We look for the share of Pb replaced by Hg that brings the lattice parameter a of SnPb3S4 (Cmmm) to 8.31 Å (tolerance 0.03 Å), calculating with PBEsol in VASP. Runs are only possible at the settings 0, 33.3, 66.7 and 100 %.

At 66.7 %, the calculation gives 7.96 Å. This falls short of the target. A run at 0 % is needed to see which way to go, and it yields 8.30 Å. This meets the target of 8.31 Å within tolerance, and the search ends after two runs in total.